### Search among crystals that contain palladium for a target maximum zone-centre phonon frequency without LO shift

Calculations with PBEsol in VASP 6.6.1 were run on 11 crystals that contain palladium, one at a time, to find one whose maximum zone-centre phonon frequency without LO shift reached 406.57 cm⁻¹ within 10.00 cm⁻¹.

The table below records the volume per atom of the candidates, taken from earlier calculations.

```
candidate       structure  volume per atom (Å³)
FePd3          Cu3Au type                  14.0
CoPdSi2            Pmc2_1                  12.9
PdPt2               P-3m1                  14.8
Zr4PdPt3Ge4         P-43m                  19.1
LuPd            CsCl type                  19.5
YPd2Pb            Heusler                  19.5
PdRuSi2            P4/mmm                  13.1
LiHfAlPd            F-43m                  15.3
ZrAlPd2           Heusler                  16.3
TaPdSi              P-62m                  14.8
ScPdAs       half-Heusler                  18.5
```

Earlier results for crystals that contain palladium showed that those with a larger volume per atom mostly had a lower maximum zone-centre phonon frequency without LO shift. This guided the choice of candidates.

The first crystal calculated was YPd2Pb, with a result of 155.82 cm⁻¹. Too low, so a crystal with a smaller volume per atom was taken next: PdRuSi2 (volume per atom 13.1 Å³). It gave 405.87 cm⁻¹. That matched the target of 406.57 cm⁻¹ within the tolerance, and the search among crystals stopped here.